The aim is the pressure that brings the lattice parameter a of Ga2TeSe (P-6m2) to 3.8782 Å, within 0.0090 Å. Calculations with PBE+D3(BJ) in VASP answer this. Computations were restricted to 0, 2, 4 and 8 GPa.

We start at 4 GPa, which gives 3.8326 Å. The result is too low. It is known that pressure usually shortens the lattice parameters, which points to 0 GPa. The run at 0 GPa gives 3.9333 Å.

A straight line through the last two runs reaches the target at about 2.2 GPa. The nearest available setting, 2 GPa, gives 3.8795 Å. At 2 GPa, the result of 3.8795 Å meets the target. The search took three runs.